**Share of Ge replaced by Sn and the maximum zone-centre vibration frequency of SiGe (zinc blende)**

For SiGe (zinc blende), which share of Ge replaced by Sn gives a maximum zone-centre vibration frequency of 360 cm⁻¹, within 1 cm⁻¹? Each run is a GFN1-xTB calculation in tblite. The set of possible settings is fixed. It consists of 0, 25, 50 and 100 %.

The search begins at 50 %, with a result of 352 cm⁻¹. This is too low. One run does not show the direction. A second run at 25 % gives 344 cm⁻¹. The value moved away from the target. A run on the other side, at 100 %, gives 360 cm⁻¹. The target was 360 cm⁻¹. This result is within the tolerance, so the search ends.